**Matching a wanted longitudinal speed of sound across crystals of space group R3m**

Which of 9 crystals of space group R3m has a longitudinal speed of sound of 5.6 km/s, within 0.1 km/s? We calculate the longitudinal speed of sound for one candidate at a time, with MACE-MPA-0 in MACE 0.3.16.

We already know the mean atomic mass for each candidate:

| candidate | mean atomic mass (u) |
|---|---|
| Mg3AlGaO6 | 24.15 |
| Sc2AlIn2N5 | 41.66 |
| Zn3CdSiSnO8 | 41.67 |
| Si4Ge7Sn3 | 69.78 |
| CdCuO2 | 51.99 |
| RbScPBr | 60.33 |
| HfTiWC | 105.55 |
| GaBiSbAs | 118.85 |
| FeNi2Pd | 69.91 |

For crystals of space group R3m, earlier results link the two properties: when the mean atomic mass is higher, the longitudinal speed of sound is mostly lower. We choose candidates with this in mind.

Candidate one is Sc2AlIn2N5. The calculation gives 7.4 km/s. This is too high. So we pick a crystal with a higher mean atomic mass: FeNi2Pd, with 69.91 u. It gives 5.6 km/s. This crystal fits the target of 5.6 km/s. We end the search here.